## Screening crystals of space group C2 that contain oxygen by effective hole mass

Which of 11 crystals of space group C2 that contain oxygen has an effective hole mass of 2.054 mₑ, within 0.040 mₑ? We calculate the effective hole mass with PBEsol in the unnamed plane-wave code, one candidate at a time.

Previous calculations supply the minimum direct gap for all candidates, which the table shows.

| candidate | minimum direct gap (eV) |
|---|---|
| ZnSi2SnO7 | 3.230 |
| SnC2O6 | 3.278 |
| Li4TiCO6 | 4.208 |
| SnSiO4 | 2.576 |
| Rb2Ag2SiGeO6 | 1.541 |
| GeC3O8 | 4.169 |
| TiSi2O6 | 4.363 |
| Zn2Cd3Sn3O8 | 0.971 |
| Cs2Ag2SiGeO6 | 1.623 |
| LiAsP3HO10 | 4.481 |
| K2Ag2SiGeO6 | 1.353 |

Earlier results on crystals of space group C2 that contain oxygen point to a trend: where the minimum direct gap is larger, the effective hole mass is mostly larger. This trend guides the choice. Our first choice, K2Ag2SiGeO6, yields 1.101 mₑ. The result falls short, so we pick SnC2O6, whose minimum direct gap is larger at 3.278 eV. We obtain 2.052 mₑ. The result lies within the tolerance of the target, which makes this the crystal we seek.